## Screening crystals of space group Fmm2 for a given density of states near the Fermi level

The aim of this search is a density of states near the Fermi level of 1.0 states/eV per atom within 0.1 states/eV per atom among 11 crystals of space group Fmm2. The density of states near the Fermi level of each candidate was calculated individually with PBEsol in VASP.

The table below gives the volume per atom of every candidate, taken from earlier calculations.

```
candidate	volume per atom (Å³)
TiAl5AgW2	15.393
Co3PdB2	9.193
Co5Cu3	10.749
In2AgSn2	23.998
Na3SbAs2Cl2	23.594
Si3C	15.264
NbWMo5	15.673
Sc2B2SbP3	18.144
Al3Cu2Pt	13.997
ZrTa3Si2	16.470
SiGe2Sn	26.197
```

In earlier results for crystals of space group Fmm2, the ones whose volume per atom is larger mostly have a density of states near the Fermi level that is lower. This trend, which I apply only within crystals of space group Fmm2, guided the choice.

The first candidate is ZrTa3Si2, whose density of states near the Fermi level comes out as 0.6 states/eV per atom.

To raise the result, I turned to Co3PdB2, which has a smaller volume per atom of 9.193 Å³. Its result is 1.2 states/eV per atom.

Drawing a straight line through the two most recent results gives a volume per atom of roughly 11.619 Å³. I therefore calculated Co5Cu3 (10.749 Å³), the nearest candidate left, and obtained 1.0 states/eV per atom.

This crystal is therefore the one I was looking for.